Ga2SbAs (R3m): setting the density by biaxial strain in the (0001) plane

For Ga2SbAs (R3m), the question is which biaxial strain in the (0001) plane gives a density of 5.770 g/cm³, to within 0.010 g/cm³. It is answered with LDA calculations in CP2K. Calculations are restricted to -2.25, -1.5, -0.75 and 0 %, with no values in between.

Starting at 0 % gives 5.578 g/cm³.
-1.5 % is chosen next because the value is too low and stretching a crystal usually lowers its density. It gives 5.707 g/cm³.
Drawing a straight line through the last two results gives about -2.23 %, so the next run is at -2.25 %, the nearest setting. It gives 5.773 g/cm³.
That meets the target of 5.770 g/cm³ within the tolerance, and the search stops after three runs.